Finding a wanted band gap among crystals of space group P3m1 that contain selenium

The question is which of 15 crystals of space group P3m1 that contain selenium has a band gap of 1.337 eV, within 0.050 eV. I calculated the band gap for one candidate at a time, with LDA in CP2K 2026.2.

From earlier calculations we have the formation energy for each candidate:

```
candidate,formation energy (eV/atom)
Al2Ge2Se2S3,-0.6710
In4TeSeS2,-0.4884
Mo4Te3Se3S2,-0.5582
In4TeSe2S,-0.4605
Cd6SeS5,-0.6412
ZrSeS,-1.5828
Ga8Se7S,-0.5880
In8Se7S,-0.5100
LaYSe3,-1.8633
Ge2Sn2TeSe3S4,-0.2476
Al8Se7S,-0.7454
MgCdSe2,-0.8479
Ga8Te3Se3S2,-0.4800
Cd3HgTe2Se2,-0.3622
Mg4TeSe3,-1.0701
```

Among crystals of space group P3m1 that contain selenium, a higher formation energy mostly goes with a smaller band gap. That is what earlier results show. It guided my choice here.

Ga8Te3Se3S2 came first. Its band gap is 0.195 eV. The result is below the target. I moved to a crystal with a lower formation energy, ZrSeS with −1.5828 eV/atom. It comes out at 0.267 eV. This falls short. LaYSe3 has a lower formation energy, −1.8633 eV/atom, so I tried it next. It gives 1.337 eV. That settles it, after three runs in total.